The question is which of 10 crystals of three elements has a maximum zone-centre phonon frequency without LO shift of 543.9 cm⁻¹, within 20.0 cm⁻¹. The maximum zone-centre phonon frequency without LO shift is calculated with MACE-MPA-0 in MACE 0.3.16, one candidate at a time.

Based on earlier calculations, the candidates have the following bulk modulus:

| candidate | bulk modulus (GPa) |
|---|---|
| ScGaO3 (R-3c) | 135.3 |
| Hf4TeS7 (R3m) | 38.3 |
| Nb3CN2 (P-6m2) | 336.1 |
| K6BrCl5 (P2/m) | 16.4 |
| MnFePt2 (Pmmm) | 193.1 |
| W4MoC5 (Cm) | 465.5 |
| Hf5CN4 (I4/m) | 292.4 |
| Mn3CoTe4 (C2/m) | 39.6 |
| Sb2CS (P6_3/mmc) | 96.0 |
| KHgSe (C2/m) | 22.8 |

Among crystals of three elements, a higher bulk modulus mostly goes with a higher maximum zone-centre phonon frequency without LO shift, at least in earlier results. That is a useful guide here.

For KHgSe, the first candidate, the calculation gives 146.7 cm⁻¹. Too low. Moving to a higher bulk modulus, the next candidate is Hf5CN4 at 292.4 GPa, giving 544.9 cm⁻¹. Close enough: this is the crystal that was wanted.